Tuning the lattice parameter a of Ir3Ru4 (P3m1) by pressure

To find the pressure at which the lattice parameter a of Ir3Ru4 (P3m1) comes to 2.6869 Å within 0.0030 Å, we ran PBEsol calculations in VASP 6.6.1. Calculations could be set up at 0, 3, 6 and 12 GPa and at no other settings.

A first run was made at 0 GPa and gave 2.7073 Å.

Because pressure usually shortens the lattice parameters and the last result was too high, the next setting followed directly: 3 GPa. Its run gave 2.6999 Å.

Following a straight line through the last two points, the target should be reached near 8.3 GPa. We used 6 GPa, the nearest available setting, and obtained 2.6927 Å.

The step had been in the right direction but too small. A run further on, at 12 GPa, gave 2.6792 Å.

Neither 6 GPa nor 12 GPa gave a result within the tolerance, although 2.6869 Å lay between their results and no setting exists between them. The nearer one was 6 GPa, at 2.6927 Å. Interpolating linearly gave roughly 8.6 GPa for the target.